At which strain along [001] under uniaxial stress does the uniaxial stress of Pt3Ru7 (Amm2) reach 7.411 GPa, within 0.900 GPa? I answer this with PBEsol calculations in VASP. Calculations can be run at -2.4, -1.2, +1.2 and +2.4 %, but not at values in between or beyond these.

I start at -2.4 %, which gives -11.391 GPa. So far the result has been too low. More stretching needs more tensile stress, which is why I chose +1.2 % for the next run. The result was 4.984 GPa. Moving the same way again, I run at +2.4 %, since the last step did not go far enough. The result is 9.450 GPa. No setting meets the target. Settings +1.2 % and +2.4 % are neighbours, and 7.411 GPa falls between their results, yet both miss by more than the tolerance. I report +2.4 % as the closest, at 9.450 GPa, and note that linear interpolation puts the target near +1.9 %.